Which of 9 crystals of space group P3m1 that contain phosphorus has a shear modulus of 31.1 GPa, within 0.6 GPa? We calculate the shear modulus one candidate at a time with SevenNet-0 in SevenNet.

Earlier calculations give the volume per atom for each candidate, as the table lists.

```
candidate  volume per atom (Å³)
Al4Bi2SbP                 29.01
Al2GaP3                   20.86
AlGa5As5P                 23.24
AlGa2AsP2                 21.66
In4As3P                   28.68
Al6AsP5                   21.25
EuZn2AsP                  21.03
GaBP2                     15.63
InBP2                     17.53
```

Earlier results for crystals of space group P3m1 that contain phosphorus show that those with a larger volume per atom mostly have a lower shear modulus, and this guides the choice. We start with Al6AsP5, which gives 32.8 GPa. The last value lies above the target, so the next candidate needs a larger volume per atom. We choose AlGa2AsP2 (21.66 Å³), which gives 31.1 GPa. With this result the crystal matches 31.1 GPa, and the search stops after two runs.